Which of 11 crystals of space group P1 has a band gap of 0.578 eV, within 0.100 eV? The band gap is calculated with r2SCAN in VASP 6.6.1 for one candidate at a time.

Previous calculations provide the mean nearest-neighbour distance for all candidates.

```
candidate      mean nearest-neighbour distance (Å)
In2CdSnAs3P                                 2.5847
TaNbMo2As8                                  2.5869
ScAlGa2In4O12                               1.9389
AlGa2In3Sb6                                 2.7002
Mg3ZnSi2Ge2N8                               1.8472
Nb2SbAsO8                                   1.8957
AlCuS2                                      2.2349
Si3Ge5SnPb                                  2.4575
CdCu2GeS4                                   2.2960
Hf2Sn2Te3Se4S                               2.5483
Li4AlGa3O8                                  1.8525
```

For crystals of space group P1, previous results indicate that the band gap is mostly smaller where the mean nearest-neighbour distance is larger. The search uses this to select candidates. Li4AlGa3O8 is taken first, with a result of 4.360 eV. This is too high, so a crystal with a larger mean nearest-neighbour distance comes next: AlGa2In3Sb6, with a mean nearest-neighbour distance of 2.7002 Å. It gives 0.393 eV. A straight line through the last two results suggests a mean nearest-neighbour distance near 2.6607 Å. TaNbMo2As8, at 2.5869 Å, is the nearest remaining candidate and yields 0.000 eV. Against the rule of thumb, TaNbMo2As8 moved the value away from the target. The mean nearest-neighbour distance alone does not decide the result, and the search continues. To raise the value, a crystal with a smaller mean nearest-neighbour distance is needed. Si3Ge5SnPb, with 2.4575 Å, gives 0.464 eV. To raise the value, a crystal with a smaller mean nearest-neighbour distance is needed. CdCu2GeS4, with 2.2960 Å, gives 0.593 eV. The result agrees with 0.578 eV within the tolerance, which identifies this crystal as the one sought.